Candidates from 13 films with (110) faces are calculated one by one with PBE in CP2K until one has an ionisation energy of 7.22 eV within 0.20 eV. Values of band gap for all candidates, taken from earlier calculations, are as follows.

| candidate | crystal structure | film | band gap (eV) |
|---|---|---|---|
| ScAlN2(110) | P4/mmm | 8.7 Å | 1.4 |
| HfO2(110) | P4_2/mnm | 13.8 Å | 3.8 |
| HfSiO4(110) | I4_1/amd | 11.7 Å | 4.5 |
| BAs(110) | zinc blende | 13.5 Å | 0.5 |
| InP(110) | zinc blende | 8.4 Å | 1.2 |
| ZrGeTe4(110) | Cmc2_1 | 11.5 Å | 0.4 |
| SiO2(110) | C222_1 | 8.8 Å | 2.6 |
| SiC(110) | zinc blende | 4.6 Å, H-capped | 2.9 |
| SiGe(110) | zinc blende | 13.8 Å, H-capped | 1.1 |
| SiGeO4(110) | C222_1 | 15.2 Å | 3.9 |
| ZrHfO4(110) | I4_1/a | 3.6 Å | 3.8 |
| LaH3(110) | Fm-3m | 7.9 Å | 0.9 |
| GaP(110) | zinc blende | 7.8 Å | 1.3 |

For films with (110) faces, earlier results indicate that the ionisation energy is mostly higher where the band gap is larger. This guides the choice.

First, SiGeO4(110) is calculated, giving 8.29 eV.

This is too high, so a crystal with a smaller band gap follows: SiC(110) (2.9 eV), which gives 5.25 eV.

The value falls short of the target, so HfO2(110), with a larger band gap of 3.8 eV, comes next and gives 7.39 eV.

It is thus the crystal sought, identified after three runs.